# Biaxial strain in the (111) plane at which Si (diamond) attains the wanted in-plane stress

The biaxial strain in the (111) plane at which the in-plane stress of Si (diamond) reaches 2.177 GPa within 0.400 GPa is sought. It is determined by PBEsol calculations with VASP. Runs are restricted to -2, -1, +1 and +2 %, and no other settings can be used.

Starting at −1 %, the result is −2.229 GPa. It is known that more stretching needs more tensile stress. With the current value too low, +1 % was therefore chosen next, and 2.096 GPa was obtained. The result at +1 %, 2.096 GPa, meets the target of 2.177 GPa. Two runs were needed in total.